CoRuSi4 (R-3m): setting the mean nearest-neighbour distance by pressure

At which pressure does CoRuSi4 (R-3m) reach a mean nearest-neighbour distance of 2.3117 Å, to within 0.0020 Å? This is settled by PET-OMat-S calculations run in UPET. We can run at 0, 2, 4 and 8 GPa, with nothing in between.

Run 1, at 0 GPa, comes out at 2.3306 Å. Result too high at this point. It is known that pressure usually brings the atoms closer together. Following that, 2 GPa was tried and gave 2.3207 Å. From the last two runs, a linear estimate gives roughly 3.8 GPa. The closest setting that can be run is 4 GPa, and it yields 2.3114 Å. Close enough to 2.3117 Å. Done after three runs.